For Cu2Sb (P4/nmm), which thickness of a film with (100) faces brings the density of states near the Fermi level to 0.39 states/eV per atom? We accept a result within 0.03 states/eV per atom. Calculations are done with PBE, using GPAW. Only 4, 6.1, 8.1 and 10.1 Å can be used as settings.

First run: 4 Å. Result: 0.83 states/eV per atom. The first run used the setting at one end of the range, and its value came out too high. Only settings on one side remain, so 6.1 Å is next. It gives 0.63 states/eV per atom.

Not far enough yet. The next run goes on to 8.1 Å. It gives 0.39 states/eV per atom. This meets the target of 0.39 states/eV per atom. The search took three runs.